At which strain along [0001] under uniaxial stress does the transverse strain of LuSc2AlO6 (P-6m2) reach -0.7 %, within 0.1 %? You answer this with PBEsol calculations in VASP. Only the settings -3, -1.5, +1.5 and +3 % are available for runs.

At +1.5 %, the first calculation yields -0.4 %. The current value is too high. From physics we know that a crystal that is stretched in one direction usually shrinks across it, so +3 % is the sensible next choice. It yields -0.7 %. The value is within the tolerance, and the search ends after two runs.